To find the share of C replaced by Si giving C (diamond) a density of 2.503 g/cm³ (tolerance 0.060 g/cm³), a series of r2SCAN calculations was carried out in GPAW 26.7.0. Results can only be obtained for 0, 25, 50, 87.5 and 100 %.

Starting at 25 %, the result is 3.325 g/cm³. This lies above the target. To establish the direction, a second run is carried out at 87.5 %, which gives 2.495 g/cm³. The run at 87.5 % gives 2.495 g/cm³, which meets the target of 2.503 g/cm³. This took two runs in all. An interpolation between the runs puts the point of exactly 2.503 g/cm³ at roughly 86.9 %.